The question is which of 8 crystals that contain mercury reaches a density of states near the Fermi level of 0.47 states/eV per atom, with a tolerance of 0.02 states/eV per atom. Candidates are calculated individually with MS2 in VASP. The crystal structures were relaxed with PBE before these calculations. The candidates and their known mean atomic mass are as follows.

| candidate | structure | mean atomic mass (u) |
|---|---|---|
| K2HgSnCl6 | P4/mmm | 61.0 |
| HgIr3N | Pm-3m | 158.3 |
| K2HgSnI6 | P4/mmm | 115.9 |
| Hg2SeS | R-3m | 128.1 |
| GaHg | P2_13 | 135.2 |
| NiHgAsBr | P3m1 | 103.5 |
| Hg5Te2SeS2 | I4mm | 140.1 |
| BaHg2TeC | P3m1 | 135.6 |

Earlier results for crystals that contain mercury show that those with a higher mean atomic mass mostly have a higher density of states near the Fermi level. This guides the choice of the next candidate.

The first calculation, for GaHg, yields a density of states near the Fermi level of 0.44 states/eV per atom.

Since the value is below the target, a crystal with a higher mean atomic mass is chosen next. This is Hg5Te2SeS2 (140.1 u), which gives 0.46 states/eV per atom.

With this result the target of 0.47 states/eV per atom is met, and the search stops after two runs.